# Finding the uniaxial strain along x that gives SnSe2 (CdI2 type) a chosen pressure

This search looks for the uniaxial strain along x that gives SnSe2 (CdI2 type) a pressure of 0.8 GPa, to within 0.1 GPa. Each run is a PBE+D3(BJ) calculation in the unnamed plane-wave code. Calculations are available only at -3, -2.5, -1.5, -1, -0.5, +0.5, +1, +1.5, +2, +2.5 and +3 %.

At -2.5 %, the first result is 1.3 GPa.

The result so far was too high. Since stretching a crystal lowers the pressure in it, the next run used -1.5 %. It gave 0.8 GPa. This is close enough to the target. The search took two runs in all.